This entry follows a search among 13 crystals that contain mercury for a Debye temperature of 243 K, to within 4 K. Each candidate was calculated in turn with PBEsol in GPAW.

The table below gives the mean atomic mass of each candidate, which is known beforehand.

```json
[
  {"candidate": "ZnCdHgSe3", "structure": "Imm2", "mean atomic mass (u)": 102.55},
  {"candidate": "Cd2HgSe3", "structure": "P3m1", "mean atomic mass (u)": 110.39},
  {"candidate": "Cd2HgTe2S", "structure": "P3m1", "mean atomic mass (u)": 118.78},
  {"candidate": "Hg4Te3Se", "structure": "P-4m2", "mean atomic mass (u)": 158.02},
  {"candidate": "MgZnHgS3", "structure": "P3m1", "mean atomic mass (u)": 64.41},
  {"candidate": "CaHgF4", "structure": "P4/mmm", "mean atomic mass (u)": 52.78},
  {"candidate": "Hg3TeS2", "structure": "I-4m2", "mean atomic mass (u)": 132.25},
  {"candidate": "HgS", "structure": "zinc blende", "mean atomic mass (u)": 116.33},
  {"candidate": "Cs4HgP2", "structure": "R-3m", "mean atomic mass (u)": 113.45},
  {"candidate": "Hg2SeS", "structure": "P-4m2", "mean atomic mass (u)": 128.05},
  {"candidate": "Hg6TeS5", "structure": "P31m", "mean atomic mass (u)": 124.29},
  {"candidate": "Zn5HgTe6", "structure": "Cm", "mean atomic mass (u)": 107.76},
  {"candidate": "Mg3HgSe2S2", "structure": "P3m1", "mean atomic mass (u)": 61.95}
]
```

Earlier results for crystals that contain mercury show that those with a higher mean atomic mass mostly have a lower Debye temperature. This guides the choice of the next candidate.

A first calculation for ZnCdHgSe3 yields a Debye temperature of 187 K. Below the target, so the search turns to a lower mean atomic mass. For MgZnHgS3, with a mean atomic mass of 64.41 u, the result is 242 K. That settles it. This crystal is the one looked for, after two runs in total.